The biaxial strain in the (001) plane at which the in-plane stress of SnTe (rock salt) reaches 1.8 GPa, within 0.4 GPa, is determined from r2SCAN calculations performed with VASP. The accessible settings were limited to -3, -1.5, +1.5 and +3 %, and no intermediate values were considered.

The search is started at +3 %, where 3.2 GPa is obtained. +1.5 % was tried next, because the value so far was too high and more stretching needs more tensile stress. It gave 1.8 GPa. The result falls within the tolerance, and the search was terminated at this point.